# Matching a target Debye temperature within a set of crystals that contain indium

Which of 10 crystals that contain indium has a Debye temperature of 515.19 K, to within 10.00 K? To answer this, the Debye temperature is calculated candidate by candidate with PET-OMat-S, using UPET. For every candidate the mean atomic mass is known in advance, and it is given in the table below.

```
candidate     structure  mean atomic mass (u)
Ga2InSb3           Imm2                 103.3
Ga2InN3           I-4m2                  49.4
GaIn4As3P2         Imm2                  81.6
GaIn2SbAs2           Cm                  95.2
InAg2BSe4           I-4                  82.2
AlGaInAs3          P3m1                  72.7
InCuSeS              Cc                  72.3
GaInAs2             R3m                  83.6
Ga2InN3            P3m1                  49.4
In8Ge2Sb4SeS       Amm2                 103.9
```

Since earlier results for crystals that contain indium show a lower Debye temperature mostly accompanying a higher mean atomic mass, this relation serves as a guide in the search. As the first candidate we take GaInAs2. Its Debye temperature comes out at 258.27 K. The result is below the target, so we continue with Ga2InN3 (I-4m2), a candidate with a lower mean atomic mass (49.4 u), and obtain 513.60 K. This lies within the tolerance around the target of 515.19 K, so this crystal is the one sought, found after two runs.